At which strain along [1-100] under uniaxial stress does the density of SnS2 (R-3m) reach 4.61 g/cm³, within 0.01 g/cm³? This section answers the question with HSE06+D3(BJ) calculations in the unnamed plane-wave code. You may choose only among 0, +1.5, +3 and +4.5 %, since no other settings can be run.

As a starting point, we take 0 %. The result is 4.65 g/cm³. To correct a value that is too high, we use the fact that stretching a crystal usually lowers its density. This leads to +3 %, and the run gives 4.58 g/cm³. Following a straight line through the last two points, the target should lie near +1.7 %. So the next run is at +1.5 %, the closest setting, and gives 4.61 g/cm³. Since this is close enough to 4.61 g/cm³, the search is complete.